**Searching crystals of space group P-6m2 that contain vanadium for a given formation energy**

I wanted one of 13 crystals of space group P-6m2 that contain vanadium with a formation energy of 0.2827 eV/atom, within 0.0600 eV/atom. The candidates were calculated one by one with PBEsol in GPAW 26.7.0.

From earlier calculations we already know the volume per atom of every candidate:

```
candidate  volume per atom (Å³)
VMoB4                     8.624
TaV2C3                   11.348
Ti2Ta2VN5                 9.820
TaVN2                     9.631
VPt4Ge                   14.850
Hf2V                     18.881
Zr2V                     19.201
Ti6VSiC4                 11.909
Sc2V                     19.128
HfNbV2N4                  9.697
VWN2                      9.309
TaVCo6                   11.096
VRuGe                    13.804
```

Looking at earlier results for crystals of space group P-6m2 that contain vanadium, those with a larger volume per atom tend to have a higher formation energy. I used that to pick candidates. First up: Hf2V, with a formation energy of 0.2123 eV/atom. That's below the target. Next is Zr2V, whose volume per atom is larger at 19.201 Å³, and it gives 0.2462 eV/atom. This crystal fits 0.2827 eV/atom, which means the search is over after two runs.